ZnCdSeS (Pmm2): matching a target band gap through the strain along [001] under uniaxial stress

Our goal was a band gap of 0.88 eV, within 0.01 eV, for ZnCdSeS (Pmm2). The question was which strain along [001] under uniaxial stress gave this, and we found out by calculation with PBE in VASP 6.6.1. We restricted ourselves to -1.6, -0.8, 0, +0.8 and +1.6 %, because no calculations could be carried out at any other setting.

As a starting point we chose -0.8 %. The result was 0.90 eV. That was too high. To learn which way the value changed, we ran a second calculation at -1.6 %, which gave 0.92 eV. Using a linear estimate from the last two runs, we expected the target at about 0.00 %. The run at 0 %, the nearest available setting, gave 0.88 eV. This was within the tolerance, so the search stopped here.